This search uses LDA in CP2K to find out at which biaxial strain in the (0001) plane the mean nearest-neighbour distance of Mo2TeSeS2 (P3m1) comes to 2.473 Å, within 0.002 Å. For this, the options are -2.4, -1.2, 0, +1.2 and +2.4 %, with nothing outside that list.

At 0 %, the first result is 2.487 Å.
-1.2 % comes next, because the value is too high and stretching a crystal usually moves its atoms apart. This run gives 2.480 Å.
The last two runs, joined by a straight line, suggest about -2.4 %. At -2.4 %, the nearest setting on offer, the result is 2.473 Å.
Close enough to 2.473 Å, so no further runs are needed.